## Determination of the pressure required for a target band gap in GaAlN2 (P3m1)

The aim was to identify the pressure at which GaAlN2 (P3m1) has a band gap of 3.30 eV, within 0.02 eV. To this end, LDA calculations were carried out with CP2K. All calculations were performed on geometries previously relaxed with PBEsol. The search is limited to the values 0, 3, 6, 9 and 12 GPa, at which calculations can be performed.

A first run at 3 GPa gave 3.00 eV. A second run at 6 GPa was made to determine the direction, since the first value was too low. It yielded 3.10 eV.

A linear estimate based on the last two results places the target near 12.0 GPa. The closest available setting is 12 GPa, at which 3.30 eV was obtained. The deviation from the target of 3.30 eV is smaller than the tolerance, and the search was stopped at this point.